One candidate at a time, the ionisation energy of 14 films with (11-20) faces is calculated with PBEsol in VASP until one lies within 0.1 eV of 5.5 eV. From earlier calculations, the band gaps of the candidates are as follows.

```
candidate            crystal structure                     film  band gap (eV)
ZnHgSe2(11-20)                     R3m                    6.2 Å          1.161
CaZn2Sb2(11-20)                  P-3m1                    6.6 Å          0.391
BeGeAs2(11-20)                    P3m1                    9.5 Å          0.447
Mg5Si5Sb2As8(11-20)                  –  10 Å, Sb at the surface          0.307
ZnHgTeSe(11-20)                    R3m                    6.5 Å          0.987
GaInSb2(11-20)                     R3m                    6.7 Å          0.000
Zn3SeS2(11-20)                    P3m1                    5.8 Å          2.172
ZrSiC2(11-20)                   P6_3mc                    5.0 Å          0.156
AlBN2(11-20)                       R3m                    5.7 Å          2.638
ZnHg4Te5(11-20)                    R3m                    6.8 Å          0.894
SrCaO2(11-20)                    P-6m2                    3.4 Å          0.741
In5Sb2As3(11-20)                   R3m                    6.6 Å          0.266
MgZnTe2(11-20)                    P3m1                   11.0 Å          2.075
CaAlInO4(11-20)                    R3m                    6.8 Å          2.125
```

The choice draws on earlier results for films with (11-20) faces: those with a larger band gap mostly show a higher ionisation energy.

A first calculation, for ZrSiC2(11-20), yields an ionisation energy of 3.8 eV. Too low. Next comes ZnHgSe2(11-20), whose band gap is larger, at 1.161 eV, and its result is 5.5 eV. With this result, the crystal sought has been found.